The question here is which shear strain between [1-100] and [11-20] brings the mean nearest-neighbour distance of Ge (P6_3/mmc) to 2.445 Å, within 0.001 Å. We answer it with PET-MAD-S 1.6 calculations in UPET 0.3.1. The possible settings are 0, +1.8, +3.6 and +5.4 %. Runs at other values are not an option.

At 0 %, the first calculation comes out at 2.462 Å. The opening run sat at one end of the range of settings, and its value was too high. With only one direction left to explore, we move to +1.8 %, which produces 2.457 Å. On a straight line through the last two points, the target sits at about +6.1 %. The closest setting available is +5.4 %, with a result of 2.445 Å. This meets the target of 2.445 Å within the tolerance, so no further runs are needed. In all, the search took three runs.